Screening elemental crystals for a target Debye temperature

Target: a Debye temperature of 361.9 K, within 80.0 K, among 8 elemental crystals. Calculations run one candidate at a time, with PBE in the unnamed code. Mean nearest-neighbour distance of each candidate, from earlier calculations:

```
candidate      mean nearest-neighbour distance (Å)
C (diamond)                                  1.547
Fe (bcc)                                     2.453
Si (P6_3/mmc)                                2.364
Cr (bcc)                                     2.466
Mo (bcc)                                     2.738
Ca (I4/mmm)                                  3.899
C (P6_3/mmc)                                 1.542
Sr (fcc)                                     4.261
```

Earlier results for elemental crystals show that those with a larger mean nearest-neighbour distance mostly have a lower Debye temperature. This guides the choice.

The search begins with Sr, whose Debye temperature is 132.9 K.

That is below the target, so the next candidate should have a smaller mean nearest-neighbour distance: Ca, whose mean nearest-neighbour distance is 3.899 Å. It gives 216.0 K.

To raise the result, the next crystal has a smaller mean nearest-neighbour distance: Cr, at 2.466 Å. Its calculation gives 607.3 K.

The value lies above the target. A larger mean nearest-neighbour distance is called for, and Mo, at 2.738 Å, gives 452.4 K.

Search closed without a match. The results so far and the search rule put the wanted mean nearest-neighbour distance between 2.738 Å and 3.899 Å, but no untried candidate falls in that range. Closest: Mo, at 452.4 K.